Runs with WC in GPAW are used to determine the biaxial strain in the (001) plane at which NaF (rock salt) has a band gap of 6.27 eV, within 0.01 eV. Calculations are available only at -0.5, 0, +0.5 and +1 %.

A first run at 0 % yields 6.24 eV. Too low, but with only one point the direction is unclear. A second run at +0.5 % gives 6.20 eV.

On a linear estimate from the two latest runs, the target lies near -0.37 %. The nearest setting is -0.5 %, giving 6.28 eV. That is close enough to the target of 6.27 eV, and the search stops after three runs.